Determination of the biaxial strain in the (010) plane that yields a target density in Hf3Se2S4 (Cm)

This section determines the biaxial strain in the (010) plane at which the density of Hf3Se2S4 (Cm) equals 6.69 g/cm³ to within 0.01 g/cm³, using PBE+D3(BJ) calculations in VASP. The available runs are restricted to -1, -0.5, 0, +0.5 and +1 %, and no intermediate settings can be computed.

Starting at 0 %, the calculation returns 6.75 g/cm³.

The current value is too high. It is known that stretching a crystal usually lowers its density. The search therefore moves to +1 %, which yields 6.63 g/cm³.

Linear estimation from the last two results places the target near +0.50 %. The closest setting available is +0.5 %, where the value is 6.69 g/cm³.

This value meets the target of 6.69 g/cm³ within the tolerance, and no further run is needed.